Among 13 crystals of space group R3m, a crystal is sought whose maximum zone-centre phonon frequency without LO shift equals 199 cm⁻¹, within 20 cm⁻¹. Each candidate is calculated in turn with PET-OMat-S in UPET 0.3.1.

The following table lists the volume per atom of each candidate, known from earlier calculations.

```
candidate   volume per atom (Å³)
Ga3In4Sb7                  33.77
HfAlSiC                    14.49
Al2Ga3As4P                 23.11
In4Sb2PN                   28.30
AlCuAsCl                   22.40
Li2Cd2SbN                  19.07
HfTi3WC5                   10.70
CrAgSe2                    21.57
TiVMoC2                    11.22
ScAlN2                     12.65
ZnPb3Se3S                  32.79
NbSn2B                     19.42
Ge2SnN4                    11.41
```

Previous results show a trend within crystals of space group R3m: a larger volume per atom mostly goes with a lower maximum zone-centre phonon frequency without LO shift. The search uses this to choose.

For the first candidate, Al2Ga3As4P, the maximum zone-centre phonon frequency without LO shift comes out as 422 cm⁻¹.

Too high a result leads to ZnPb3Se3S, a candidate with a larger volume per atom (32.79 Å³). The calculation gives 284 cm⁻¹.

A larger volume per atom is needed after this high result, and Ga3In4Sb7, at 33.77 Å³, is calculated next, giving 200 cm⁻¹.

In total three runs were needed to find the crystal that was looked for.